I want to find which of the 14 crystals of three elements reaches a formation energy of -2.48 eV/atom, within 0.10 eV/atom. To answer this I calculate one candidate at a time with HSE06 in the unnamed plane-wave code. I collected the mean nearest-neighbour distance of the candidates from earlier calculations in the following table.

```
candidate              mean nearest-neighbour distance (Å)
SrGa3Pt (I4mm)                                        2.67
Ca3Nb2O8 (C2/m)                                       1.94
Zn2HgSe3 (I2_12_12_1)                                 2.54
Hf3NbN4 (Pmmm)                                        2.22
V6SnPb (Pm-3)                                         2.52
Pt4GeS5 (R-3m)                                        2.50
TaAg2Pt2 (Cm)                                         2.73
ZrCdO3 (R-3)                                          2.08
VSiO2 (R-3m)                                          1.83
Sc2Sn2O7 (C2/m)                                       1.96
Zr2GaC (P6_3/mmc)                                     2.46
MgTiN2 (P3m1)                                         2.02
TiAlAg2 (Cmcm)                                        2.80
Ta2Pd5Ir5 (P2/m)                                      2.71
```

Among crystals of three elements, a larger mean nearest-neighbour distance has mostly gone with a higher formation energy in earlier results, so I chose the next candidate on that basis. For Ca3Nb2O8, the first candidate, I get -2.96 eV/atom. Below the target, so next comes MgTiN2, whose mean nearest-neighbour distance is larger at 2.02 Å. It gives -1.30 eV/atom. A linear estimate from the last two results points to a mean nearest-neighbour distance near 1.96 Å. The closest remaining crystal is Sc2Sn2O7, at 1.96 Å, which gives -2.48 eV/atom. The result meets the target value -2.48 eV/atom, so this is the crystal I was looking for.